This section looks for the biaxial strain in the (0001) plane at which the volume per atom of Sb2TeSe2 (R-3m) comes to 28.08 Å³ (to within 0.04 Å³). The calculations use PBE+D3(BJ) in VASP 6.6.1. Only the settings -1, 0, +1 and +2 % are available for calculation.

At 0 %, the starting point, the result is 27.86 Å³. So far the result is too low. Given that stretching a crystal usually gives it more volume, the setting on the side indicated is +1 %, and it yields 28.10 Å³. The value lies inside the tolerance, so the search finishes with two runs. If we interpolate between the runs, the value of exactly 28.08 Å³ corresponds to about +0.92 %.